This section finds, by PBEsol calculations in VASP 6.6.1, the biaxial strain in the (0001) plane at which the density of Ta2WN3 (P3) comes within 0.040 g/cm³ of 15.258 g/cm³. Calculations are available only at -4.5, -3, -1.5 and 0 %.

Run 1: 0 %, result 14.673 g/cm³. It is known that stretching a crystal usually lowers its density. As the value so far is too low, the search continued with -1.5 %. The result was 14.972 g/cm³. By a linear estimate from the two latest runs, the target lies at about -2.9 %. The run is made at -3 %, the nearest possible setting, and gives 15.262 g/cm³. This meets the target within the tolerance. No further runs were made.